We sought the biaxial strain in the (001) plane at which the band gap of MgZn2O3 (C2/m) reached 1.581 eV to within 0.009 eV, using PBEsol calculations in VASP 6.6.1. Runs were possible only at -1.5, -0.75, 0, +0.75 and +1.5 %.

The first run, at 0 %, gave 1.535 eV. The value was below the target, and the direction was not yet known, so we tried -1.5 % next. This gave 1.615 eV. Following a straight line through the previous two runs to about -0.86 %, we ran at the nearest setting, -0.75 %, and obtained 1.576 eV. This was within the tolerance, and the search ended after three runs.

For reference, the table gives every run in the order it was made.

| strain (%) | band gap (eV) |
|---|---|
| 0 | 1.535 |
| -1.5 | 1.615 |
| -0.75 | 1.576 |